Finding the pressure that gives Sn2SeS3 (P3m1) the minimum optical phonon frequency we want

Here we're looking for the pressure that gives Sn2SeS3 (P3m1) a minimum optical phonon frequency of 38 cm⁻¹, within 1 cm⁻¹. The calculations are done with PBE+D3(BJ) in VASP. We can only run it at 0, 1, 2 and 4 GPa, so those are the settings to pick from.

Our first run is at 0 GPa, and it comes out at 29 cm⁻¹. Too low on the first try, and that was at the end of the range, so there is nothing further in that direction. We go to 1 GPa, which comes out at 34 cm⁻¹. The linear estimate from the last two runs puts the target at about 1.8 GPa. At 2 GPa, the nearest option, we get 38 cm⁻¹. This result meets the target within the tolerance, and with three runs made, we're finished.